This section describes how I searched for the strain along [0001] under uniaxial stress at which the volume per atom of TaNbGaCo3 (P-6m2) equals 13.28 Å³ within 0.01 Å³, with calculations at the PBE level in GPAW 26.7.0. Only -2.4, -1.6, -0.8 and 0 % can be used as settings.

Starting at 0 %, I obtain 13.33 Å³.

The value so far is too high. Since stretching a crystal usually gives it more volume, I moved to -0.8 %, which gave 13.28 Å³. This is within the tolerance of the target, so I stopped the search here.